We searched 11 crystals of two elements for a maximum zone-centre phonon frequency without LO shift of 433.6 cm⁻¹ (tolerance 30.0 cm⁻¹), calculating one candidate after another with PBEsol+D3(BJ) in Quantum ESPRESSO 7.5.

The table gives the volume per atom of each candidate, taken from earlier calculations.

| candidate | volume per atom (Å³) |
|---|---|
| BN (wurtzite) | 5.824 |
| RbF (rock salt) | 21.075 |
| BP (zinc blende) | 11.306 |
| NaBr (rock salt) | 24.546 |
| CdF2 (fluorite) | 12.762 |
| SiC (zinc blende) | 10.156 |
| CuI (zinc blende) | 25.103 |
| GaN (rock salt) | 9.217 |
| AlN (wurtzite) | 10.298 |
| MgO (rock salt) | 9.099 |
| AlP (zinc blende) | 19.953 |

Going by earlier results for crystals of two elements, candidates with a larger volume per atom should mostly have a lower maximum zone-centre phonon frequency without LO shift, so the choice is made on that basis.

The first candidate is BN, with a maximum zone-centre phonon frequency without LO shift of 1124.2 cm⁻¹. The result is above the target, so we moved to AlP, whose volume per atom is larger at 19.953 Å³. It gives 447.7 cm⁻¹. This crystal matches the target of 433.6 cm⁻¹, and the search stops.